We calculate the lattice parameter a of 8 crystals of space group R32 that contain sulfur one by one with PBEsol in Quantum ESPRESSO until one reaches 6.022 Å within 0.030 Å. Each candidate comes with a known mean atomic mass, collected in the table below.

```
candidate  mean atomic mass (u)
RbLiNb2S6                    47
SrAl2B2S7                    32
CsLiNb2S6                    52
LaYAl2S6                     47
VAlS3                        35
KLiNb2S6                     42
NaLiNb2S6                    41
NaLiTa2S6                    58
```

Earlier results for crystals of space group R32 that contain sulfur show that those with a higher mean atomic mass mostly have a larger lattice parameter a. This guides the choice of candidates.

The search starts at CsLiNb2S6, whose lattice parameter a is 6.662 Å. The value exceeds the target, so we move to SrAl2B2S7, whose mean atomic mass of 32 u is lower. It gives 5.958 Å. The last two results, joined by a straight line, point to a mean atomic mass of about 34 u. Among the candidates left, VAlS3 with 35 u is nearest, and its result is 6.009 Å. The result matches the target within the tolerance, which identifies this crystal as the one sought.